We want the Debye temperature of Nb (bcc) to be 210.61 K, within 0.90 K. The question is which pressure gives this. Calculations with PET-OMAD-S in UPET answer it. A calculation is possible at 0, 2, 4, 6 and 8 GPa, but at no other setting.

At 0 GPa, the first calculation gives 206.84 K.

Step 2. The value from the first run is too low. That run used an end setting, so all remaining settings lie on one side of it. We take 2 GPa next. The result is 210.57 K.

The target of 210.61 K is reached within the tolerance. The search ends after two runs.